Using PBE in Elk 10.4.9, we calculate the band gap of BeTe (zinc blende) at several values of the pressure until it reaches 1.887 eV, within 0.010 eV. Before these calculations, the structures were relaxed with PBEsol, which is not the method used for the values themselves. Here the available settings are 0, 2, 4 and 6 GPa, and results exist for no others.

Starting at 0 GPa, the result is 1.962 eV. We started at one end of the available settings, and the value there is too high. Only the settings on the opposite side can help, so the next run uses 2 GPa and yields 1.883 eV. This meets the target of 1.887 eV within the tolerance, which ends the search. By interpolation between the runs, the exact target of 1.887 eV corresponds to about 1.90 GPa.